## Density of NiSi3P4 (I-42m) as a function of pressure

The aim is to find the pressure at which NiSi3P4 (I-42m) has a density of 3.242 g/cm³ to within 0.008 g/cm³. Each run is a PBE calculation in CP2K. Only 0, 2, 4 and 6 GPa can be used as settings for the runs.

A first calculation at 0 GPa returns 3.128 g/cm³. The value so far is too low. Since pressure raises the density, the next run uses 2 GPa, which gives 3.188 g/cm³.

A straight line through the two latest results crosses the target at roughly 3.8 GPa. With 4 GPa as the nearest available setting, the run gives 3.244 g/cm³. This meets the target within the tolerance, which ends the search.